# Searching among crystals of three elements for a chosen maximum zone-centre phonon frequency without LO shift

Which of 9 crystals of three elements has a maximum zone-centre phonon frequency without LO shift of 1093 cm⁻¹, to within 20 cm⁻¹? To find out, the maximum zone-centre phonon frequency without LO shift is calculated for one candidate at a time with SevenNet-0 in SevenNet 0.13.0. Earlier calculations already give the mean nearest-neighbour distance of each candidate, as the table below shows.

| candidate | structure | mean nearest-neighbour distance (Å) |
|---|---|---|
| NbFe6Pb6 | P6/mmm | 2.8024 |
| Y4AlN5 | I4/mmm | 2.2460 |
| Hf2SiN4 | P-3m1 | 1.8901 |
| YSc2N3 | C2/m | 2.2820 |
| Ni2RuSi6 | P-3m1 | 2.3552 |
| Ti2Sb2O7 | Fd-3m | 2.0483 |
| Zn3Hg2Se5 | Imm2 | 2.5384 |
| AlCuAu | half-Heusler | 2.5620 |
| Al4GaN5 | C2/m | 2.0087 |

Earlier results for crystals of three elements show that those with a larger mean nearest-neighbour distance mostly have a lower maximum zone-centre phonon frequency without LO shift, which helps to guide the choice. Beginning with Ti2Sb2O7, we obtain a maximum zone-centre phonon frequency without LO shift of 692 cm⁻¹. The result falls short, pointing to a crystal with a smaller mean nearest-neighbour distance. We take Hf2SiN4, at 1.8901 Å, and obtain 1083 cm⁻¹. With that result, the search has found its crystal, after two runs.